## Selection by Debye temperature among crystals of space group Cmmm

Of 12 crystals of space group Cmmm, the one whose Debye temperature equals 455.4 K to within 20.0 K is to be identified. Calculations are done singly, with SevenNet-0 using SevenNet.

From previous calculations, the following values of the mean nearest-neighbour distance are known for the candidates.

| candidate | mean nearest-neighbour distance (Å) |
|---|---|
| Fe2PdPt | 2.6900 |
| CoNiRu2Si4 | 2.4848 |
| NbSb2O7F | 1.9969 |
| YbPd3Pt2 | 2.7395 |
| VGeO4 | 1.9226 |
| GeSnO4 | 1.9519 |
| NbWSi4 | 2.6607 |
| Co3PtSi8 | 2.3143 |
| LuNbO4 | 2.0422 |
| Bi4TeSeO4 | 2.5575 |
| Ni3PdSi8 | 2.3534 |
| SiGe2SnO8 | 1.8784 |

In earlier work on crystals of space group Cmmm, crystals with a larger mean nearest-neighbour distance have mostly shown a lower Debye temperature. The next candidate is chosen with this in mind.

Starting with YbPd3Pt2, the result was 241.0 K. Too low. Following the rule of thumb, Ni3PdSi8 was chosen next for its smaller mean nearest-neighbour distance of 2.3534 Å, and it gave 227.2 K. The result for Ni3PdSi8 moved away from the target, contrary to the rule of thumb. The mean nearest-neighbour distance is evidently not the sole factor. The search continues. As the value is too low, the search moved to a smaller mean nearest-neighbour distance, choosing GeSnO4 (1.9519 Å). The calculation gave 583.2 K. Drawing a straight line through the previous two results pointed to a mean nearest-neighbour distance of about 2.0960 Å. Among those left, LuNbO4 (2.0422 Å) was closest. Its result was 454.9 K. The result matches the target of 455.4 K, so this is the crystal that was looked for. The search took four runs.